Which biaxial strain in the (0001) plane brings the mean nearest-neighbour distance of ZnSiSbAs (R3m) to 2.5363 Å? We accept results within 0.0007 Å. Each run is done with VASP 6.6.1 at the PBE level. Only the settings -1, -0.5, 0, +0.5 and +1 % are available for runs.

We start at 0 %. The result is 2.5318 Å. The last result is too low. The relevant physics is that stretching a crystal usually moves its atoms apart. +0.5 % lies on the side this suggests. Its result is 2.5345 Å.

From a linear estimate, the target lies at about +0.83 %. We pick +1 %, the nearest available setting, and get 2.5363 Å. That is close enough to 2.5363 Å. We stop after three runs.